The question is which of 12 crystals that contain zinc has a mean nearest-neighbour distance of 1.99 Å, within 0.03 Å. The mean nearest-neighbour distance is calculated with CHGNet 0.3.0 in the chgnet package, for one candidate at a time. The mean atomic mass is already known for all candidates. It is given in the table below.

| candidate | mean atomic mass (u) |
|---|---|
| Zn2Hg2Te2SeS (P3m1) | 112.27 |
| ZnGeN2 (Pna2_1) | 41.51 |
| ZrZn (CsCl type) | 78.30 |
| Li2ZnO2 (P-3m1) | 22.25 |
| ZnSe (zinc blende) | 72.18 |
| CdZnS2 (P-4m2) | 60.48 |
| ZnSiN2 (P3m1) | 30.37 |
| ZnAlGaO4 (R3m) | 32.30 |
| Zn5Te4Se (Cm) | 91.63 |
| Zn2CdS3 (P3m1) | 56.56 |
| NaY2Zn8In (Pmm2) | 69.89 |
| MgZn2O3 (Cmc2_1) | 33.84 |

Earlier work on crystals that contain zinc gives a rule. A higher mean atomic mass mostly means a larger mean nearest-neighbour distance. The search follows this rule.

The first calculation is for Zn2Hg2Te2SeS. Its mean nearest-neighbour distance is 2.55 Å. The result is too high. The next candidate is ZnSe, with a lower mean atomic mass of 72.18 u. It gives 2.49 Å. This is too high. So the next candidate should have a lower mean atomic mass. It is MgZn2O3, with a mean atomic mass of 33.84 u. It gives 1.99 Å. So this crystal meets the target of 1.99 Å. The search stops.